Question: which of the 12 crystals of three elements has a band gap of 3.16 eV, within 0.10 eV? I calculate the band gap with PBEsol in GPAW 26.7.0 with local orbitals, one candidate at a time. The structures were relaxed beforehand with PBE, not with the method used here.

The mean atomic mass of each candidate, known before the search:

```
candidate	structure	mean atomic mass (u)
HfSi2C3	P6_3mc	45
Ti2GeO6	C222	29
GaAuTe2	I4_1/amd	130
Ta2CN	P4/nmm	97
CaMoO4	I4_1/a	33
CaBeS4	P2_1/c	30
AlGa2As3	I-4m2	65
Si3Ge3N8	C2	30
Ga2FeSe4	I-42m	73
InTlTe2	I4/mcm	144
HfTiO4	I-4m2	48
BiSbTe3	Cc	143
```

I go by a trend from earlier results for crystals of three elements: the ones with a higher mean atomic mass mostly have a smaller band gap. Run 1 is InTlTe2, giving 0.49 eV. That is below the target. I move to a lower mean atomic mass and take HfTiO4 (48 u), which gives 2.09 eV. Below target, so I go to Ti2GeO6, with a lower mean atomic mass of 29 u, and get 3.52 eV. Linear estimate: a mean atomic mass of about 34 u. Among the remaining crystals CaMoO4 comes closest at 33 u. It gives 3.14 eV. This crystal meets the target of 3.16 eV, and the search is over.